## Finding the pressure at which Tl3AsS3 (R3m) reaches a target band gap

The band gap of Tl3AsS3 (R3m) depends on the pressure. Using HSE06@PBE in GPAW, we search for the setting that brings it to 1.176 eV, within 0.050 eV. The geometries entering these calculations come from an earlier relaxation with r2SCAN. The setup permits calculations at 0, 2, 4 and 6 GPa, and no other values can be chosen.

A first calculation is made at 6 GPa. The result is 0.820 eV. An extreme setting was tried first. Its result falls short of the target, which leaves settings on one side only. Next: 4 GPa, with 1.027 eV. According to a straight line through the last two points, the target lies at roughly 2.6 GPa. At 2 GPa, the nearest available setting, the value is 1.290 eV. Although the target of 1.176 eV lies between the results for 2 GPa and 4 GPa, which are adjacent among the available settings, neither is close enough. Setting 2 GPa comes closest, with 1.290 eV. Interpolating linearly, the target would be reached at about 2.9 GPa.

The following table records each of the preceding runs, arranged in the order in which they were made.

| pressure (GPa) | band gap (eV) |
|---|---|
| 6 | 0.820 |
| 4 | 1.027 |
| 2 | 1.290 |